**Finding the strain along [100] under uniaxial stress that gives CoPtSiGe (P2_1) a chosen mean nearest-neighbour distance**

This section searches for the strain along [100] under uniaxial stress that brings the mean nearest-neighbour distance of CoPtSiGe (P2_1) to 2.3852 Å, to within 0.0006 Å, using PBE calculations in CP2K. Only the settings -2.4, -1.2, 0, +1.2 and +2.4 % are available for runs.

Starting at -2.4 %, the calculation gives 2.3972 Å. The search began at the edge of the available settings, where the result came out too high. This leaves one direction open, and the run with -1.2 % gives 2.3950 Å.

That step was in the right direction but too small, and the next run is at +1.2 %. It yields 2.3876 Å. The last two results, joined by a straight line, reach the target at about +2.0 %. A run at +2.4 %, the nearest setting, gives 2.3856 Å. This is close enough to the target to fall within the tolerance, and the search finishes with four runs.